The task is to find the biaxial strain in the (010) plane at which Si3GeO8 (C2/m) has a volume per atom of 8.72 Å³, to within 0.02 Å³. Calculations with PBE, performed in Quantum ESPRESSO, provide the answer. Runs are available at -1, 0, +1 and +2 % and at no other settings.

At -1 %, the calculation yields 8.33 Å³. It is known that stretching a crystal usually gives it more volume. With the present value too low, the search therefore continues with +1 %, and the result is 8.58 Å³. A linear estimate from the last two runs places the target near +2.1 %. We therefore run at +2 %, the closest setting available, and obtain 8.71 Å³. Since this is within the tolerance, the search is complete.